The aim is to find the strain along [001] under uniaxial stress that brings the mean nearest-neighbour distance of Ga2InAs3 (Imm2) to 2.530 Å with a tolerance of 0.001 Å. Calculations are carried out at the SevenNet-0 level in SevenNet. The search is restricted to the discrete settings 0, +1.5, +3 and +4.5 %.

An initial run at +1.5 % yields 2.525 Å.

The present value is too low. Because stretching a crystal usually moves its atoms apart, the appropriate next setting is +3 %, and this yields 2.530 Å.

The result agrees with 2.530 Å to within the tolerance, so the search ends here, after two runs in total.